## Choosing among crystals with the rock-salt structure by their bulk moduli

The task is to find, among 11 crystals with the rock-salt structure, one whose bulk modulus is 58 GPa to within 9 GPa. Each candidate is calculated separately with PBEsol in CP2K. We begin from earlier calculations, which give the following mean nearest-neighbour distance for the candidates.

| candidate | mean nearest-neighbour distance (Å) |
|---|---|
| PbS | 2.9790 |
| LaSe | 3.0279 |
| InN | 2.3396 |
| LaAs | 3.0726 |
| TaC | 2.2166 |
| AlN | 2.0326 |
| InSe | 2.9191 |
| LaN | 2.6411 |
| GaAs | 2.6709 |
| HfN | 2.2451 |
| GaN | 2.1224 |

Among crystals with the rock-salt structure, a larger mean nearest-neighbour distance mostly goes with a lower bulk modulus, according to earlier results. We use this to choose the next candidate. For the first candidate, GaN, the calculation gives 226 GPa. Since the value is too high, we choose GaAs, whose mean nearest-neighbour distance is larger, at 2.6709 Å. Its result is 81 GPa. This is too high, so the next candidate should have a larger mean nearest-neighbour distance: InSe, with 2.9191 Å. It gives 59 GPa. This is the crystal we were looking for, so the search ends here.